**Search among crystals that contain cadmium for a given effective hole mass**

Aim: to find which of 10 crystals that contain cadmium has an effective hole mass of 0.37 mₑ, within 0.02 mₑ. The effective hole mass is calculated with OFR2 in VASP, one candidate at a time. The minimum direct gap of each candidate is known from earlier calculations and is listed below.

| candidate | structure | minimum direct gap (eV) |
|---|---|---|
| AlCd2AgSe4 | I-42m | 0.98 |
| CdPb2SeS2 | P-3m1 | 0.89 |
| CdSe | zinc blende | 0.75 |
| Mg2Zn2CdTe5 | I-4m2 | 1.67 |
| ScCdPS | R3m | 2.25 |
| CdSiP2 | I-42d | 1.42 |
| Mg2Zn2CdS5 | I-4m2 | 2.26 |
| Mg2Zn2CdSe5 | I-4m2 | 1.67 |
| GaCd2AgSe4 | I-42m | 0.59 |
| InCd2AgSe4 | I-42m | 0.37 |

Earlier work on crystals that contain cadmium shows that a larger minimum direct gap is mostly found together with a larger effective hole mass, and this is used to direct the search.

1. First to be calculated is Mg2Zn2CdSe5, with 0.41 mₑ.
2. This is too high, so a crystal with a smaller minimum direct gap is taken next: AlCd2AgSe4, with 0.98 eV. It gives 0.37 mₑ.

This is the crystal that was sought, and the search ends.